The target is a density of 4.815 g/cm³ for ZnCdSi2As4 (I-4), to within 0.007 g/cm³. Runs with PBEsol in VASP 6.6.1 at different values of the biaxial strain in the (100) plane are used to locate it. The calculations are restricted to the following settings: -1, 0, +1 and +2 %.

A first calculation at 0 % gives a value of 4.911 g/cm³. Because stretching a crystal usually lowers its density, a result that is too high tells us which side of the range to try next. We therefore choose +1 % and obtain 4.863 g/cm³. Drawing a straight line through the two most recent points gives roughly +2.0 % for the target. The closest setting we can use is +2 %, and it yields 4.817 g/cm³. This is within the tolerance, and the search ends with three runs in total.